**Screening films that contain silver for a target surface energy**

Which of 14 films that contain silver reaches a surface energy of 0.963 J/m², within 0.030 J/m²? Candidates are calculated one after another with EAM in LAMMPS 22 Jul 2025.

The table lists the mean nearest-neighbour distance of every candidate, taken from earlier calculations.

| candidate | crystal structure | film | mean nearest-neighbour distance (Å) |
|---|---|---|---|
| AgAu3(010) | C2/m | 4.3 Å | 2.67 |
| AgMo4(010) | Fmmm | 6.6 Å | 2.72 |
| Al3Ag(010) | C2/m | 7.4 Å | 2.77 |
| Cu2Ag(11-20) | P-3m1 | 6.7 Å | 2.54 |
| Al6Ag(11-20) | R-3 | 11.3 Å | 2.78 |
| Al2CuAg2(010) | Immm | 5.9 Å | 2.77 |
| CoCuAg(010) | P2_1/m | 5.4 Å | 2.51 |
| AgAu3Pd2(100) | C2/m | 4.6 Å | 2.71 |
| NiAg3(111) | Cu3Au type | 6.9 Å | 2.74 |
| Ag2Au(0001) | CdI2 type | 14.5 Å | 2.85 |
| Al5Ag(001) | P2/m | 13.9 Å | 2.83 |
| AlCu2Ag2(11-20) | R3m | 4.2 Å | 2.61 |
| AgW3(010) | Immm | 6.6 Å | 2.74 |
| Ag3Pd(100) | Pnnm | 5.0 Å | 2.77 |

Among films that contain silver, a larger mean nearest-neighbour distance has mostly gone with a lower surface energy in earlier results. The search uses this to choose candidates. The search starts with AgW3(010): surface energy is 1.841 J/m². The value is too high. Ag2Au(0001), whose mean nearest-neighbour distance is larger at 2.85 Å, gives 0.783 J/m². Linear estimate: mean nearest-neighbour distance near 2.83 Å. The nearest remaining candidate, Al5Ag(001) at 2.83 Å, gives 0.980 J/m². That meets the target within the tolerance. This crystal is the one sought, and the search ends here.